Runs with PBEsol in VASP search for the biaxial strain in its plane that brings the minimum direct gap of TiSn2S6 (single layer) to 0.940 eV, within 0.005 eV. Runs are possible only at -1.5, -0.75, 0, +0.75 and +1.5 %.

At 0 %, the first result is 0.903 eV. Below target. A second run at −1.5 % is needed to see the direction, and it gives 0.800 eV. A straight line through the last two runs reaches the target near +0.54 %. The nearest available setting is +0.75 %, which gives 0.929 eV.

The change helped but did not suffice. At +1.5 %, further along, the value is 0.942 eV. That is within the tolerance of the target, so the search ends. Interpolation between the runs puts exactly 0.940 eV at roughly +1.385 %.